This memo describes a search for the strain along [100] under uniaxial stress at which NaMgF3 (Pnma) has a volume per atom of 11.78 Å³, with a tolerance of 0.01 Å³. The calculations use SevenNet-l3i5 in SevenNet. Calculations are available only at the following settings: 0, +1.5, +3 and +4.5 %.

The starting point is 0 %. The result there is 11.70 Å³. The value so far is too low. Since stretching a crystal usually gives it more volume, the next run uses +1.5 %, which gives 11.78 Å³. The result is close enough to the target, and the search stops after two runs.